This search looks for a crystal with a transverse speed of sound of 2.1 km/s, within 0.1 km/s, among 12 crystals of space group P-6m2. Each candidate in turn gets an r2SCAN calculation in the unnamed code. Earlier calculations provide the following values of the mean nearest-neighbour distance for the candidates.

<table>
<tr><th>candidate</th><th>mean nearest-neighbour distance (Å)</th></tr>
<tr><td>CuRu3</td><td>2.6077</td></tr>
<tr><td>ZrMo3N4</td><td>2.1908</td></tr>
<tr><td>HfTaNb2N4</td><td>2.2073</td></tr>
<tr><td>TaMo3N4</td><td>2.1709</td></tr>
<tr><td>AlGaIn2Se6</td><td>2.5799</td></tr>
<tr><td>Nb3MoN4</td><td>2.1896</td></tr>
<tr><td>NbMo3N4</td><td>2.1695</td></tr>
<tr><td>RbSr2AsBr2</td><td>3.2494</td></tr>
<tr><td>Na6BiSb</td><td>3.1303</td></tr>
<tr><td>HfNbN2</td><td>2.2263</td></tr>
<tr><td>VMo3N4</td><td>2.1341</td></tr>
<tr><td>CuIr3</td><td>2.6561</td></tr>
</table>

The choice follows a trend in earlier results for crystals of space group P-6m2: where the mean nearest-neighbour distance is larger, the transverse speed of sound is mostly lower.

The search begins with RbSr2AsBr2. Its transverse speed of sound comes out at 1.9 km/s. This is too low, so the next candidate has a smaller mean nearest-neighbour distance: Na6BiSb, at 3.1303 Å. It gives 2.0 km/s. This meets the target of 2.1 km/s, and the search stops after two runs.